The pressure at which the volume per atom of WMo7N8 (Cm) reaches 10.079 Å³, within 0.010 Å³, is sought here by calculations with revPBE in SIESTA 5.4.2. The settings considered here are restricted to 0, 3, 6 and 9 GPa.

The search is begun at 0 GPa, where 10.269 Å³ is found.

It is known that pressure lowers the volume per atom. With the current value too high, the calculation was therefore repeated at 3 GPa, which yielded 10.174 Å³.

A straight line through the last two runs reaches the target at about 6.0 GPa. The nearest available setting, 6 GPa, gives 10.083 Å³.

With this value, the target of 10.079 Å³ is met within the tolerance, so the search was ended after three runs.

The following table gathers every run reported here, in order of execution.

| pressure (GPa) | volume per atom (Å³) |
|---|---|
| 0 | 10.269 |
| 3 | 10.174 |
| 6 | 10.083 |